The search looks among 14 crystals of space group C2 for one with a formation energy of 0.50 eV/atom, within 0.07 eV/atom. Candidates are calculated one by one with PET-OMat-S+D3(BJ) in UPET. The table lists the mean nearest-neighbour distance of each candidate from earlier calculations.

```
candidate,mean nearest-neighbour distance (Å)
LiIn5Te8,2.7679
AlGaCl6,2.3380
In5As3N2,2.3269
Cd2AsP3,2.3499
MgZn2Cd3Hg2Te8,2.7104
ZnCdP2S6,2.1541
Li6HS2Br,2.1140
Cu2Ag4AsPSe8,2.3979
TaNbBi2,2.8496
YScN2,2.2809
AlGa3Cd2Se8,2.4571
Na4SiCS6,2.1976
In5Sb2As3,2.6877
Y2Sc3AlN6,2.1796
```

For crystals of space group C2, earlier results link the mean nearest-neighbour distance to the formation energy: where the mean nearest-neighbour distance is larger, the formation energy is mostly higher. The choice of candidates follows this.

1. For YScN2, the first candidate, the formation energy comes out as -1.98 eV/atom.
2. Since the value is below the target, TaNbBi2 is chosen for its larger mean nearest-neighbour distance of 2.8496 Å. Its result is 0.46 eV/atom.

The crystal matches the target of 0.50 eV/atom. The search ends after two runs.